We seek the number of layers that brings the minimum direct gap of MoS2 (R3m) to 1.802 eV, within 0.020 eV, using rev-vdW-DF2 calculations in VASP. The crystal structures were relaxed beforehand with PBE+D3(BJ). Runs can be made only at 1, 2, 3 and 5 layers.

Starting at 2 layers: 1.702 eV.

Since the value is too low and one run cannot show the direction, the next run is at 1 layer. It gives 1.788 eV.

This is close enough to the target, and the search ends here after two runs.